The task is to find the share of Sc replaced by Ti that brings the shear modulus of ScRu (CsCl type) to 77.81 GPa, within 3.00 GPa. Each run is a PBEsol calculation in VASP 6.6.1. Runs are available only at 0, 25, 50, 75 and 100 %.

At 100 %, the first run yields 116.06 GPa. The search starts at the edge of the range of settings. That first value is already too high. So every remaining candidate lies on one side. Next comes 50 %. The result is 90.45 GPa. Fitting a straight line to the last two runs gives about 25 %. So the next run is at 25 %. It gives 76.16 GPa. This meets the target within the tolerance. The search took three runs.

For reference, the next table gathers all of these runs in the order in which they were done.

| share replaced (%) | shear modulus (GPa) |
|---|---|
| 100 | 116.06 |
| 50 | 90.45 |
| 25 | 76.16 |